**Crystals of three elements: finding a crystal by its maximum zone-centre phonon frequency without LO shift**

Which of these 12 crystals of three elements reaches a maximum zone-centre phonon frequency without LO shift of 820.19 cm⁻¹? A miss of up to 20.00 cm⁻¹ is allowed. We compute the maximum zone-centre phonon frequency without LO shift of one candidate after another, using r2SCAN in the unnamed plane-wave code. Earlier calculations give the volume per atom of each candidate. They are listed below.

\begin{tabular}{lrr}
\hline
candidate & structure & volume per atom (Å³) \\
\hline
KTiS2 & P-3m1 & 20.71 \\
Ge3Sn3N8 & R-3m & 11.55 \\
GaI3O9 & P6\_3 & 14.73 \\
Ag2SO4 & Fddd & 13.68 \\
Ga3InSb4 & P3m1 & 30.43 \\
HfGe5N8 & R-3m & 10.57 \\
Ca3SiSe & Imma & 30.93 \\
TiTa2Al & P4/mmm & 16.94 \\
Ga3As2P & I-4m2 & 21.88 \\
AlGa3Sb4 & P3m1 & 28.99 \\
AlInAs2 & P-4m2 & 25.49 \\
MgGeO3 & R-3 & 9.70 \\
\hline
\end{tabular}

For crystals of three elements, earlier results link volume per atom and maximum zone-centre phonon frequency without LO shift. Where the volume per atom is larger, the maximum zone-centre phonon frequency without LO shift is mostly lower. That steers the search.

1. The first candidate is AlInAs2. Its maximum zone-centre phonon frequency without LO shift comes out at 350.87 cm⁻¹.
2. Too low. The next candidate should have a smaller volume per atom. We take Ag2SO4 (13.68 Å³), which gives 1082.00 cm⁻¹.
3. A straight line through the last two results puts the target at a volume per atom of about 17.91 Å³. Of the candidates left, TiTa2Al comes nearest, at 16.94 Å³, and it gave 299.23 cm⁻¹.
4. Drawing a straight line through the last two results suggests a volume per atom of about 14.77 Å³. Next is GaI3O9, which comes nearest with 14.73 Å³. It returns 832.97 cm⁻¹.

That matches 820.19 cm⁻¹. The search ends after four runs.